Using VASP 6.6.1 and r2SCAN, we search for the strain along [0001] under uniaxial stress at which Mo5Si3 (P6_3/mcm) reaches a volume per atom of 14.229 Å³ within 0.010 Å³. Calculations are available only at the following settings: -3, -2, -1 and 0 %.

At 0 %, the first result is 14.431 Å³. So far the result is too high. We know that stretching a crystal usually gives it more volume. Following that, the next run uses -2 % and yields 14.296 Å³.

A straight line through the last two runs reaches the target at about -3.0 %. The nearest available setting is -3 %, which gives 14.231 Å³. Here the result meets the target within the tolerance, and the search is complete after three runs.

Gathered in one place, the runs of this exercise are listed below in the sequence in which they were made.

```
strain (%)  volume per atom (Å³)
0                         14.431
-2                        14.296
-3                        14.231
```